For SiC (zinc blende), the density depends on the strain along [111] under uniaxial stress. We look for the setting that gives 3.266 g/cm³, within 0.006 g/cm³, using LDA in GPAW 26.7.0. The choice is restricted. Runs are possible at 0, +1.5, +3 and +4.5 %, and not at values in between.

Our first run is at +3 %. It yields 3.190 g/cm³. Here the result is too low. Since stretching a crystal usually lowers its density, we can tell where to look rather than guess. The next run uses +1.5 %, and it yields 3.229 g/cm³.

The last two runs define a straight line. It meets the target at about +0.1 %, so we take the nearest setting, 0 %. The result is 3.269 g/cm³. That value is near enough to the target, so we stop after three runs.